The target is a lattice parameter a of 4.7757 Å for SnPbBiP (R3m), within 0.0080 Å, and the setting to find is the pressure. The runs used PBE in VASP 6.6.1. The setup allows runs at 0, 1, 2, 3 and 4 GPa and at no other settings.

Run one, at 1 GPa: 4.8487 Å. The value so far is too high. Since pressure usually shortens the lattice parameters, the next run was 3 GPa, which gave 4.7726 Å. The result is within the tolerance. The search is finished after two runs.